## How a crystal with a target change in volume per atom is picked out from lead-doped crystals

The task is to find which of 10 lead-doped crystals has a change in volume per atom of 0.540 %, within 0.100 %. For this, the change in volume per atom of one candidate after another is calculated with PET-OMAD-S, using UPET.

For each candidate, the distance to the site's neighbours has been calculated before. The values are as follows.

| candidate | crystal structure | defect | mean distance to neighbours (Å) |
|---|---|---|---|
| NaAu2 | cubic Laves | Pb-doped, cell of 24 atoms | 3.2858 |
| Al4BSbAs4 | Cm | Pb-doped, cell of 30 atoms | 2.7575 |
| BaCuSi2P3 | P2_1/m | Pb-doped, cell of 28 atoms | 2.6476 |
| Ga2InBi2Sb | P3m1 | Pb-doped, cell of 24 atoms | 2.9966 |
| ZrTiInN | P-6m2 | Pb-doped, cell of 32 atoms | 3.0752 |
| NaLiPt4 | F-43m | Pb-doped, cell of 24 atoms | 3.1456 |
| InSb | zinc blende | Pb-doped, cell of 32 atoms | 2.9131 |
| Cd6SnSb | P4/mmm | Pb-doped, cell of 32 atoms | 3.1731 |
| In3Pd2 | P-3m1 | Pb-doped, cell of 30 atoms | 2.8030 |
| LiScSn | half-Heusler | Pb-doped, cell of 24 atoms | 2.9549 |

Earlier results for lead-doped crystals show that those with a larger distance to the site's neighbours mostly have a smaller change in volume per atom. This is used to guide the choice of the next candidate. A value of 0.760 % is obtained for Pb-doped InSb, the first candidate. A larger distance to the site's neighbours should bring the value down, so Pb-doped LiScSn is chosen, with 2.9549 Å. Its result is 4.580 %. For Pb-doped LiScSn, the result moved away from the target rather than towards it. It can be seen that distance to the site's neighbours is not the only thing that matters. The search is therefore carried on. A larger distance to the site's neighbours should bring the value down, so Pb-doped NaAu2 is chosen, with 3.2858 Å. Its result is 0.594 %. With this crystal the target is reached, so no further candidates need to be calculated.